## SrCa2F6 (I4/mmm): adjusting biaxial strain in the (001) plane to reach a wanted density

To see at which biaxial strain in the (001) plane SrCa2F6 (I4/mmm) attains a density of 3.440 g/cm³, within 0.010 g/cm³, we run a sequence of calculations with PBE in VASP 6.6.1. The calculations are limited to a fixed set of settings, namely -2, -1, 0, +1 and +2 %, and no values in between are available.

The first run, at 0 %, gives 3.487 g/cm³. The value so far is too high. Since stretching a crystal usually lowers its density, the next setting should lie on the side this indicates, and so we take +2 %, which gives 3.388 g/cm³. If we draw a straight line through the last two points, it meets the target near +0.9 %. We take +1 %, the closest setting we have, and obtain 3.437 g/cm³. That meets the tolerance, and we can stop after three runs.

The table below lists every run described above, in the order in which they were made.

| strain (%) | density (g/cm³) |
|---|---|
| 0 | 3.487 |
| 2 | 3.388 |
| 1 | 3.437 |